**Target band gap for Ge4TeSe2S (Pm): a search over the biaxial strain in the (001) plane**

The aim here is to find the biaxial strain in the (001) plane that gives Ge4TeSe2S (Pm) a band gap of 0.620 eV within 0.009 eV. All calculations were done with PBEsol in SIESTA. All calculations used structures that had previously been relaxed with rVV10. Only -1.5, -1, -0.5 and 0 % can be used as settings.

At −0.5 %, the first calculation yields 0.707 eV. Because the result is too high and a single point gives no direction, the next run was at −1 %. It yields 0.625 eV. That is close enough to the target of 0.620 eV, and no further runs were needed.